Calculations with PBEsol in VASP are used to find the thickness of a film with (11-20) faces at which the ionisation energy of Be3CdSeS3 (R3m) comes to 5.39 eV, to within 0.06 eV. Calculations are available only at 3.6, 5.4, 7.2 and 9 Å.

Initially, a run is made at 5.4 Å. It returns 5.85 eV. The value is higher than the target. To establish which way to proceed, a second calculation is performed at 9 Å, which yields 5.39 eV. This satisfies the tolerance. The search therefore ends, having required two runs in total.